Candidates: 13 crystals of space group P6_3/mmc. Target density 6.453 g/cm³ ± 0.400 g/cm³. One calculation per candidate, PBE, VASP 6.6.1.

Known mean atomic mass for all candidates:

```
candidate  mean atomic mass (u)
TlOs2                       195
InAs2                        88
ScC2                         23
NdHf                        161
Lu                          175
Bi2C                        143
Ca3P                         38
SbSe                        100
TiW2                        139
TaBr5                        97
DyBe                         86
BBi                         110
Na2Hg                        82
```

Among crystals of space group P6_3/mmc, those with a higher mean atomic mass have mostly had a higher density in earlier results, so the search uses mean atomic mass as a guide.

Na2Hg first. Result 4.765 g/cm³.

This is too low, so the next candidate has a higher mean atomic mass: SbSe, with 100 u. It gives 5.047 g/cm³.

Estimate by straight line: mean atomic mass ≈ 190 u. Next TlOs2 (195 u): 18.827 g/cm³.

From the last two results, linearly, target at mean atomic mass ≈ 110 u. BBi comes closest with 110 u and gives 8.592 g/cm³.

After four runs, the search ends here. Judging by the results to date and the rule used to choose candidates, the mean atomic mass of the wanted crystal should lie between 100 u and 110 u, but no remaining candidate has a mean atomic mass in that interval. The nearest was SbSe, with 5.047 g/cm³.